## Finding the share of Ti replaced by V at which TiO2 (Pbca) reaches a chosen mean nearest-neighbour distance

Using MACE 0.3.16 with MACE-MPA-0, several runs were made to find the share of Ti replaced by V at which TiO2 (Pbca) has a mean nearest-neighbour distance of 1.852 Å, allowing a difference of 0.003 Å. Calculations can only be carried out at the following settings: 0, 37.5, 50 and 87.5 %.

Starting at 0 %, the calculated value is 1.884 Å. Since the first result was too high and it came from the setting at the very end of the range, the search had to move in the only direction left. This led to 37.5 %, which gave 1.864 Å.

Drawing a straight line through the last two results puts the target at about 60 %. The closest available setting is 50 %, and there the value is 1.857 Å. The result is closer but still short of the target, so the next run is at 87.5 %, further in the same direction. It gives 1.844 Å. The target of 1.852 Å lies between the results for 50 % and 87.5 %, which are neighbouring settings, but neither result is within the tolerance. The closest is 50 %, with 1.857 Å. A straight line between the two results reaches the target at about 64 %.

The following table gathers every run from this section, listed in the order they were made.

```
share replaced (%)  mean nearest-neighbour distance (Å)
0                                                 1.884
37.5                                              1.864
50                                                1.857
87.5                                              1.844
```